# Tuning the mean nearest-neighbour distance of GaN (wurtzite) by strain along [1-100] under uniaxial stress

Which strain along [1-100] under uniaxial stress gives GaN (wurtzite) a mean nearest-neighbour distance of 1.9484 Å? The tolerance is 0.0009 Å. Runs with PBEsol in VASP settle this. Each run must use one of the settings -2, -1, 0, +1 and +2 %.

At -1 % the result is 1.9385 Å. It is known that stretching a crystal usually moves its atoms apart. The value reached so far is too low. The next run therefore uses +1 %. Its result is 1.9478 Å. This meets the target. The answer is +1 %, with a value of 1.9478 Å. The search took two runs.